The aim was to find the biaxial strain in the (100) plane at which GeSnSe4 (P2/m) attained a mean nearest-neighbour distance of 2.5621 Å within 0.0040 Å. Calculations were performed with LDA in CP2K 2026.2. Only the settings -3, -1.5, 0, +1.5 and +3 % were available for the calculations.

A first calculation was performed at 0 % and yielded 2.5982 Å.

The value obtained so far was too high. Since stretching a crystal usually moves its atoms apart, the search moved to −1.5 %, which gave 2.5804 Å.

A linear estimate from the last two runs placed the target near −3.0 %. The run at −3 %, the closest available setting, yielded 2.5647 Å.

At −3 %, the 2.5647 Å obtained met the target. The search required three runs.